# Sifting through films with (010) faces that contain tellurium in pursuit of a given band gap

Which of 11 films with (010) faces that contain tellurium has a band gap of 0.6 eV, to within 0.1 eV? To find out, the band gap is calculated for one candidate at a time with PBE in the unnamed code.

For each candidate, the mean nearest-neighbour distance has already been calculated. Those values are as follows.

| candidate | crystal structure | film | mean nearest-neighbour distance (Å) |
|---|---|---|---|
| Cd5Te4Se(010) | R3m | 6.9 Å | 2.762 |
| GeSnSb2Te5(010) | Cm | 9.3 Å | 2.883 |
| ZnCdHgTe3(010) | Imm2 | 9.2 Å | 2.731 |
| Cd2Hg3Te3Se2(010) | Cm | 4.6 Å | 2.678 |
| Bi2Sb2Te5Se(010) | Cm | 8.6 Å | 2.806 |
| MgCd4Te4S(010) | Cm | 4.6 Å | 2.659 |
| Pt3Te4Se2(010) | Cm | 6.0 Å | 2.564 |
| K6Au6Ge3Te4Se8(010) | – | 10 Å, Te at the surface | 2.657 |
| Cd2HgTe2Se(010) | Imm2 | 4.6 Å | 2.710 |
| Ge2Sb2Te5(010) | Cm | 9.2 Å | 2.814 |
| Zn4Te2SeS(010) | Cm | 8.3 Å | 2.426 |

Looking at earlier results for films with (010) faces that contain tellurium, a larger mean nearest-neighbour distance generally comes with a smaller band gap. This trend, limited to films with (010) faces that contain tellurium, shapes the search. The search opens with Cd2Hg3Te3Se2(010), and the result is 1.5 eV. The last result is too high. Going to a larger mean nearest-neighbour distance means Ge2Sb2Te5(010), with 2.814 Å, and its result is 0.0 eV. Joining the last two results with a straight line gives a mean nearest-neighbour distance of about 2.760 Å for the target, and among the remaining crystals Cd5Te4Se(010) (2.762 Å) lies nearest. Its result is 1.4 eV. From the last two results, the linear estimate is a mean nearest-neighbour distance of about 2.792 Å. Bi2Sb2Te5Se(010) comes nearest among those not yet tried, with 2.806 Å, and gives 0.9 eV. That brings the search to a close, empty-handed. Both the rule used to pick candidates and the results in hand indicate that the crystal sought would have a mean nearest-neighbour distance in the range from 2.806 Å to 2.814 Å. There is, though, no candidate yet to be tried within that range. Across all four runs, the nearest figure was 0.9 eV, for Bi2Sb2Te5Se(010).